The minimum direct gap is to be calculated, candidate by candidate, for 16 crystals that contain hydrogen until one matches 7.28 eV within 0.30 eV. All runs use mBJ in VASP. The structures used here were obtained from an earlier relaxation with PBEsol. The mean atomic mass of each candidate is already known and listed below.

| candidate | structure | mean atomic mass (u) |
|---|---|---|
| NaV2HO6 | R3 | 22.19 |
| Na2AlH4ClO4 | P4/nmm | 14.70 |
| NaH2N | Fddd | 9.75 |
| Na2InH4ClO4 | P4/nmm | 22.02 |
| KV2HO6 | R3 | 23.80 |
| Na2ScH4ClO4 | P4/nmm | 16.20 |
| Rb2MgZnH6 | Fm-3m | 26.67 |
| NaH | rock salt | 12.00 |
| V2CuHO6 | R3 | 26.24 |
| NaAgH2O2 | P2_12_12 | 27.48 |
| NaBH4 | P4_2/nmc | 6.31 |
| Cu4HN | P-43m | 44.87 |
| Ag2H2SeO | Pm | 52.12 |
| Na2BH4ClO4 | P4/nmm | 13.36 |
| NaZnHI2 | Pmmm | 68.64 |
| NaGaH4 | P4_2/nmc | 16.12 |

The choice of the next candidate follows a trend seen in earlier results for crystals that contain hydrogen: a higher mean atomic mass mostly accompanies a smaller minimum direct gap. We start with Ag2H2SeO, which gives 1.01 eV. To raise the result, the search moves to a lower mean atomic mass with NaGaH4 (16.12 u), which gives 6.11 eV. Linear estimation gives a mean atomic mass of about 7.86 u for the target. Among the candidates left, NaBH4 lies nearest at 6.31 u, and its result is 9.14 eV. A linear estimate from the last two results places the target near a mean atomic mass of 12.33 u. The closest remaining candidate, NaH at 12.00 u, yields 7.23 eV. This is the crystal sought, and the search ends after four runs.